We search among 11 crystals that contain calcium for one with a band gap of 0.7 eV within 0.1 eV, computing one candidate at a time with WC in Quantum ESPRESSO. Before these calculations, we relax the crystal structures with PBEsol.

The candidates and their known mean atomic mass are:

\begin{tabular}{lr}
\hline
candidate & mean atomic mass (u) \\
\hline
SrCa2Zr2Nb2O12 (R-3m) & 38.3 \\
Ca2ZrTiO6 (P4/mmm) & 31.5 \\
BaCaSn2O6 (Imm2) & 51.1 \\
BaCaTi2O6 (Fm-3m) & 36.9 \\
SrCaTi2O6 (I-42m) & 31.9 \\
CaMg2Sb2 (P-3m1) & 66.4 \\
CaTiO3 (cubic perovskite) & 27.2 \\
SrCaRu2O6 (I-42m) & 42.6 \\
BaCaMn2Bi4 (P4mm) & 140.4 \\
CaLiAlF6 (P-31c) & 20.9 \\
CaLa2S4 (I-42d) & 63.7 \\
\hline
\end{tabular}

Among crystals that contain calcium, a higher mean atomic mass has mostly gone together with a smaller band gap in earlier results, and the search makes use of this. For CaLa2S4, the first candidate, we obtain a band gap of 1.9 eV. This is too high, so we take a crystal with a higher mean atomic mass next: CaMg2Sb2, whose mean atomic mass is 66.4 u. It gives 0.7 eV. That is within the tolerance, so the search has found its crystal.